## Screening crystals that contain bismuth for a chosen value of Young's modulus

I want to find which of 14 crystals that contain bismuth has a Young's modulus of 34.7 GPa, within 3.0 GPa. I calculate the Young's modulus one candidate at a time with MACE-MPA-0 in MACE.

Below is the formation energy of each candidate, taken from earlier calculations.

```json
[
  {"candidate": "Na2TaBiO6", "structure": "P4/mmm", "formation energy (eV/atom)": -1.9572},
  {"candidate": "Lu2BiAs", "structure": "R-3m", "formation energy (eV/atom)": -1.0884},
  {"candidate": "KTl2Bi3S6", "structure": "C2/m", "formation energy (eV/atom)": -0.5639},
  {"candidate": "ScBiTeO2", "structure": "I4mm", "formation energy (eV/atom)": -1.9155},
  {"candidate": "NaBi3", "structure": "Cu3Au type", "formation energy (eV/atom)": -0.1535},
  {"candidate": "BaSrMg4Bi4", "structure": "P-3m1", "formation energy (eV/atom)": -0.6000},
  {"candidate": "CuAuSnBi", "structure": "P2/m", "formation energy (eV/atom)": -0.0523},
  {"candidate": "GeBiSbTe4", "structure": "C2/m", "formation energy (eV/atom)": -0.0374},
  {"candidate": "K2La2BiSb", "structure": "Imm2", "formation energy (eV/atom)": -0.4673},
  {"candidate": "InAgBi2", "structure": "P-6m2", "formation energy (eV/atom)": 0.0593},
  {"candidate": "BaBiAsO6", "structure": "P312", "formation energy (eV/atom)": -1.7007},
  {"candidate": "Ga4BiSb3", "structure": "Pmm2", "formation energy (eV/atom)": -0.1173},
  {"candidate": "CuAuSn6Bi2", "structure": "C2", "formation energy (eV/atom)": -0.0037},
  {"candidate": "LiCuBi2O6", "structure": "R32", "formation energy (eV/atom)": -1.1266}
]
```

For crystals that contain bismuth, earlier results suggest that the Young's modulus is mostly lower when the formation energy is higher. I pick the next candidate with this in mind.

The first run, on LiCuBi2O6, gives 87.8 GPa. To bring the value down I go to a higher formation energy: NaBi3 at -0.1535 eV/atom gives 34.5 GPa. That matches the target of 34.7 GPa, so the search ends here after two runs.